We seek, among 9 crystals of four elements, a crystal whose onset of strong absorption is 1.751 eV to within 0.060 eV. Each candidate is calculated in turn using PBEsol in GPAW.

The minimum direct gap of each candidate is known from earlier calculations and is listed below.

| candidate | structure | minimum direct gap (eV) |
|---|---|---|
| ZrZnCu2Se4 | I-42m | 0.776 |
| CaNbVO6 | Cm | 2.586 |
| ScAg2BiS4 | P2/m | 1.163 |
| CuCSN | P6_3mc | 2.262 |
| BaSrAs2O6 | Cm | 1.618 |
| CdCu2SiTe4 | I-42m | 0.390 |
| MgPb2SeS2 | I4/mmm | 1.006 |
| HfSnPb2O6 | P4/mmm | 2.407 |
| BaSrSb2O6 | Cm | 1.700 |

The choice is guided by a trend seen in earlier results for crystals of four elements: a larger minimum direct gap mostly comes with a higher onset of strong absorption.

For CdCu2SiTe4, the first candidate, the calculation gives 1.361 eV. The result falls short of the target. We therefore choose ZrZnCu2Se4, whose minimum direct gap is larger (0.776 eV), and obtain 1.738 eV. Since this agrees with the target 1.751 eV, the crystal sought has been found.